Using MACE-MPA-0 in MACE, the bulk modulus is calculated for candidates from 11 crystals that contain lithium in turn until one lies within 3.0 GPa of 59.6 GPa. Earlier calculations provide the volume per atom of all candidates. They are collected in the table below.

| candidate | volume per atom (Å³) |
|---|---|
| LiZnAs (half-Heusler) | 17.88 |
| Li2MgP (Pnma) | 16.51 |
| SrLi8CdB4O12 (P2/m) | 10.70 |
| LiNbAgBiO6 (R3) | 12.84 |
| Li2MnCoP2 (P-4m2) | 13.41 |
| Li2AuP (P6_3/mmc) | 15.62 |
| LiMgPdSn (F-43m) | 17.25 |
| Li2VSe2 (P-4m2) | 21.37 |
| Cs2LiGaI6 (P4/mmm) | 43.85 |
| KNaLi6Pb2O8 (P1) | 12.58 |
| LiZn2O3 (C2/c) | 9.60 |

The candidates are crystals that contain lithium. For such crystals that contain lithium, earlier results link a larger volume per atom with a lower bulk modulus in most cases. The choice relies on this link.

Starting with LiNbAgBiO6, the result is 96.1 GPa. To bring the value down, Li2VSe2 is calculated next, with a larger volume per atom of 21.37 Å³. It yields 27.6 GPa. Joining the two most recent results by a straight line indicates a volume per atom of about 17.39 Å³. Among those left, LiMgPdSn (17.25 Å³) lies nearest and gives 71.5 GPa. Fitting a straight line to the last two points gives a target volume per atom near 18.37 Å³. LiZnAs, with 17.88 Å³, is the nearest candidate left and gives 60.3 GPa. The value falls inside the tolerance. This is the crystal the search was for.